One by one, 12 crystals that contain aluminium can be calculated with PBE0@PBE in GPAW 26.7.0. The question is which of them has a band gap of 1.886 eV, within 0.200 eV. The atomic positions and cell shapes were taken from r2SCAN relaxations done beforehand. The mean atomic mass of every candidate is already known and listed below.

```
candidate   structure  mean atomic mass (u)
Al3InP4            Pm                    40
Al4CdO7          C2/c                    28
AlSbAs2        Pmn2_1                    75
Al5GaAs3P3       P3m1                    44
Al2O3             R3m                    20
NbAlO4           C2/m                    31
Ga3AlAs4         P3m1                    67
Al2GaAsP2          Cm                    43
InAlN2          I-42d                    42
AlN          P6_3/mmc                    20
AlN          wurtzite                    20
ZnAlGaO4         Imma                    32
```

Within crystals that contain aluminium, earlier results link a higher mean atomic mass to a smaller band gap in most cases. That link steers the choice. The search starts with Al2O3, whose band gap turns out to be 6.753 eV. The value is above the target, so the next choice is Ga3AlAs4, with a higher mean atomic mass of 67 u, and it gives 2.091 eV. A straight line through the last two results puts the target at a mean atomic mass of about 69 u. Of the crystals left, AlSbAs2 comes nearest, at 75 u, and gives 1.852 eV. This is the crystal the search was looking for, found after three runs.